Which of 16 crystals that contain aluminium has a Young's modulus of 107.37 GPa, within 7.00 GPa? The Young's modulus is calculated for one candidate at a time with SevenNet-l3i5 in SevenNet 0.13.0. Values of the formation energy, known from earlier calculations, are listed for all candidates below.

```json
[
  {"candidate": "Y6Al2N (Fm-3m)", "formation energy (eV/atom)": -0.653},
  {"candidate": "LaYAl2O6 (P2_1/c)", "formation energy (eV/atom)": -3.102},
  {"candidate": "AlAgTe2 (R-3m)", "formation energy (eV/atom)": -0.209},
  {"candidate": "AlNO4 (P3_221)", "formation energy (eV/atom)": -1.002},
  {"candidate": "Al5As3P2 (R3m)", "formation energy (eV/atom)": -0.558},
  {"candidate": "AlInCu2O4 (C2/m)", "formation energy (eV/atom)": -1.560},
  {"candidate": "Al4NiRh2Ir (Pmm2)", "formation energy (eV/atom)": -0.973},
  {"candidate": "Al3Ga2InP6 (Cm)", "formation energy (eV/atom)": -0.496},
  {"candidate": "Na6ZnAl2 (C2/m)", "formation energy (eV/atom)": 0.083},
  {"candidate": "AlGaAg2Se4 (Aem2)", "formation energy (eV/atom)": -0.493},
  {"candidate": "Hf8AlGa3 (P422)", "formation energy (eV/atom)": -0.382},
  {"candidate": "Al2CoRh (P4/mmm)", "formation energy (eV/atom)": -0.864},
  {"candidate": "Al2Pt9Ge (P-3m1)", "formation energy (eV/atom)": -0.562},
  {"candidate": "Al2AsP (R-3m)", "formation energy (eV/atom)": -0.283},
  {"candidate": "ScZr2Hf2AlN2 (P3m1)", "formation energy (eV/atom)": -1.040},
  {"candidate": "TaAlO4 (Cmmm)", "formation energy (eV/atom)": -2.870}
]
```

Previous calculations on crystals that contain aluminium show that a lower Young's modulus is mostly found together with a higher formation energy. The next candidate is chosen with this in mind.

For the first candidate, Al2Pt9Ge, the Young's modulus comes out as 169.71 GPa. Since the value exceeds the target, the next candidate has a higher formation energy. This is Na6ZnAl2 (0.083 eV/atom), which yields 17.80 GPa. On a linear estimate from the last two results, a formation energy of roughly −0.297 eV/atom is required. The nearest remaining candidate is Al2AsP, at −0.283 eV/atom, which yields 100.73 GPa. This candidate satisfies the target within the tolerance, which completes the search after three runs.